Using VASP with revTPSS, we look for the biaxial strain in the (001) plane at which the band gap of Sc5AlInN7 (Cm) comes to 0.643 eV, to within 0.007 eV. Geometries come from an earlier relaxation with r2SCAN. At settings other than -2.4, -1.6, -0.8 and 0 %, no runs can be done.

With 0 % as the starting point, the value is 0.783 eV. Too high: that was the outcome of the first run, made at the end of the available range. With the search now confined to one side, -1.6 % is tried next and gives 0.704 eV. Drawing a straight line through the last two points puts the target near -2.84 %, so -2.4 % comes next and gives 0.639 eV. This falls within the tolerance, so the search for 0.643 eV ends with three runs.